### Finding the biaxial strain in the (001) plane that gives AlNiCu2 (P2/m) a chosen Fermi velocity

We seek the biaxial strain in the (001) plane at which AlNiCu2 (P2/m) has a Fermi velocity of 5.49 ×10⁵ m/s, to within 0.01 ×10⁵ m/s, and we use optB86b-vdW in VASP to find it. The crystal structures used here come from an earlier relaxation with PBE. We can run the calculation only at -1, -0.5, 0, +0.5 and +1 %.

At −1 %, the starting point, the calculation yields 5.55 ×10⁵ m/s. With the first run at the outermost setting and its value too high, all remaining settings lie on a single side. The calculation therefore continues with 0 %, which yields 5.44 ×10⁵ m/s. From a linear estimate through the last two points, the target lies at about −0.45 %. At −0.5 %, the closest available setting, the calculation gives 5.49 ×10⁵ m/s. The result is close enough to the target of 5.49 ×10⁵ m/s, so no further run is needed.